## Target Fermi velocity for WMoSiC (Pmm2) through adjustment of the biaxial strain in the (100) plane

This section describes a search: at which biaxial strain in the (100) plane does the Fermi velocity of WMoSiC (Pmm2) come to 3.70 ×10⁵ m/s, within 0.02 ×10⁵ m/s? The calculations were done with PBE, using FLEUR. Only the settings -0.5, 0, +0.5 and +1 % can be computed, and the search is restricted to these values.

The search begins at 0 %, with a result of 3.79 ×10⁵ m/s. Too high so far. We need a second point to see the trend, and a run at +0.5 % gives 3.74 ×10⁵ m/s. From the last two runs, a linear estimate gives about +0.90 %. At +1 %, the nearest available setting, the result is 3.64 ×10⁵ m/s. This search finds no suitable setting. The results for +0.5 % and +1 % lie on opposite sides of 3.70 ×10⁵ m/s, and neither is within the tolerance. The nearer is +0.5 %, at 3.74 ×10⁵ m/s. If the result changes linearly between them, the target corresponds to about +0.70 %.